Finding the share of Se replaced by S that gives BeSe (zinc blende) the wanted Young's modulus

For BeSe (zinc blende), I look for the share of Se replaced by S that brings the Young's modulus to 145.39 GPa, with a tolerance of 1.00 GPa. Each run is a PET-OMAD-S calculation in UPET. The settings at which I am able to carry out runs are 0, 25, 50, 75 and 100 %.

A run at 100 % comes first, and it yields 153.16 GPa.

My first run used a setting at the end of the range, and its value came out too high. Only settings on one side remain, so I try 75 % next, which gives 145.71 GPa. The result is close enough to the target, so I end the search after two runs.